We have 12 aluminium-doped crystals that contain oxygen and want the one whose maximum gap near the Fermi level is 1.1 eV, give or take 0.2 eV. Each candidate is calculated separately with PBE in GPAW 26.7.0.

The change in volume per atom of every candidate is available from previous calculations, listed below.

| candidate | crystal structure | defect | change in volume (%) |
|---|---|---|---|
| Ni2SiO4 | spinel | Al-doped, cell of 28 atoms | -0.4 |
| HfSiO4 | I-4m2 | Al-doped, +1% biaxial strain in the (001) plane, cell of 24 atoms | 2.3 |
| ZrTiGe2O8 | Immm | Al-doped, cell of 36 atoms | -0.1 |
| TiSiO4 | I-4 | Al-doped, cell of 24 atoms | 2.8 |
| ZnGeO3 | R-3 | Al-doped, cell of 40 atoms | -0.6 |
| YNbSi2O8 | I-4 | Al-doped, cell of 24 atoms | 1.1 |
| Rb2PbO3 | Cmc2_1 | Al-doped, cell of 36 atoms | -2.5 |
| GeSnO4 | Cmmm | Al-doped, cell of 24 atoms | 0.0 |
| HfGeSn2O8 | Immm | Al-doped, cell of 24 atoms | -2.7 |
| HfSnO4 | Cmmm | Al-doped, +1.6% biaxial strain in the (100) plane, cell of 24 atoms | -1.2 |
| SiO2 | C2 | Al-doped, cell of 24 atoms | 2.4 |
| CdSnO3 | R32 | Al-doped, cell of 30 atoms | -2.7 |

Looking at earlier results for aluminium-doped crystals that contain oxygen, the ones with a larger change in volume per atom mostly show a larger maximum gap near the Fermi level, so the change in volume per atom serves as a guide in the choice. Starting with Al-doped Ni2SiO4, the result is 0.8 eV. We are below the target, so I chose Al-doped GeSnO4, which has a larger change in volume per atom (0.0 %). The calculation gives 1.2 eV. So this crystal is the one, found after two runs.